Search over 10 crystals that contain molybdenum for a formation energy of 0.153 eV/atom, to within 0.010 eV/atom. Calculations: PET-MAD-S 1.6+D3(BJ) in UPET, one crystal at a time. Candidates with their known mean atomic mass:

```
candidate         mean atomic mass (u)
Mo2SeS3 (P-3m1)                     61
Mo2TeS3 (P2_1/m)                    69
MoSn2 (P6_222)                     111
Mo2TeSe3 (Imm2)                     93
W2Mo2Se3S5 (Cm)                     80
MoS2 (R3m)                          53
Mo3Se2S4 (Cm)                       64
W2MoSe2S4 (Cm)                      83
Mo2SeS3 (Pmm2)                      61
Mo4TeSeS6 (Pm)                      65
```

Within crystals that contain molybdenum, earlier results suggest that a higher mean atomic mass mostly means a higher formation energy. Candidates picked with that in mind. For Mo2SeS3 (P-3m1), taken first, the calculated formation energy is -0.984 eV/atom. That is below the target. Moved to a higher mean atomic mass with MoSn2, at 111 u. Result: 0.159 eV/atom. This is the crystal sought (target 0.153 eV/atom). Search stopped after two runs.